The question addressed here was at which thickness of a film with (10-10) faces the electron affinity of InAs (wurtzite) would equal 4.46 eV to within 0.04 eV. It was answered with PBEsol calculations in VASP 6.6.1. The grid of settings comprised 3.7, 7.4, 11.1 and 14.9 Å only.

Starting at 3.7 Å, we obtained 3.70 eV.
A value that was too low came from the first run, which used an extreme setting. The remaining settings all lay on one side, so 7.4 Å was taken next, with a result of 4.11 eV.
The last step had moved in the right direction but not far enough, so the next run was made further on, at 11.1 Å. It gave 4.29 eV.
The target had not yet been reached, although the last step went the right way, so the next run was made at 14.9 Å, with the result 4.44 eV.
With this result inside the tolerance, the search ended.